### Searching among crystals that contain zinc for a target band gap

Calculations with PBE in FLEUR are used to identify which of 12 crystals that contain zinc has a band gap of 0.53 eV, to within 0.10 eV. They are done one candidate at a time. The calculations use structures that had previously been relaxed with PBEsol. The table below lists the candidates together with their mean atomic mass, which is already known.

```
candidate      structure  mean atomic mass (u)
Mg3Zn2O5            R-3m                    28
La2Zn2CoNi7        P-6m2                    73
ZnHgS2               R3m                    83
CaZn2CdO4           Amm2                    43
ZnS                  R3m                    49
ZnCr2O4         I4_1/amd                    33
Zn3SbAs            Pm-3m                    79
Mg2ZnCdS4           P3m1                    44
ZnGeN2              P3m1                    42
Mg4Zn3O7             R3m                    29
ZnSe         zinc blende                    72
Zn2Pb           P6_3/mmc                   113
```

Among crystals that contain zinc, a higher mean atomic mass has mostly been found together with a smaller band gap in earlier results. The search makes use of this.

The calculation for Mg2ZnCdS4, the first candidate, yields 2.01 eV.

Since the value lies above the target, ZnHgS2 follows, with its higher mean atomic mass of 83 u. It yields 0.46 eV.

After two runs, ZnHgS2 is found to have 0.46 eV, which meets the target of 0.53 eV.